At what biaxial strain in the (0001) plane does the minimum direct gap of LuYAl2O6 (P-3m1) reach 3.839 eV, within 0.009 eV? We answer this with PW91 calculations in GPAW. All structures used here were relaxed beforehand with PBE. Runs are limited to -1.6, -0.8, 0, +0.8 and +1.6 %, and no intermediate settings are available.

Starting at 0 %, we obtain 3.881 eV.

The value exceeds the target. Since one run alone does not indicate the direction, we try -1.6 % next and obtain 3.970 eV.

Drawing a straight line through the two most recent points gives about +0.76 % for the target. The closest setting we can use is +0.8 %, and it yields 3.838 eV.

The result is within the tolerance of the target value, so no further runs are needed.